Finding the share of In replaced by Al at which In2CoNi (P4/mmm) has the desired density

At what share of In replaced by Al does the density of In2CoNi (P4/mmm) reach 8.267 g/cm³, within 0.200 g/cm³? This is determined by calculations with PBEsol in the unnamed code. Runs can be carried out at the following settings only: 0, 25, 50, 75 and 100 %.

At 0 %, the first calculation yields 9.757 g/cm³. The first value, obtained at the extreme setting, exceeds the target. Only one side is left open, and the next run, with 25 %, gives 8.985 g/cm³. From a straight line through the last two points, about 48 % is expected to meet the target. The nearest setting is 50 %, and it gives 8.128 g/cm³. This is within the tolerance, and the search ends here.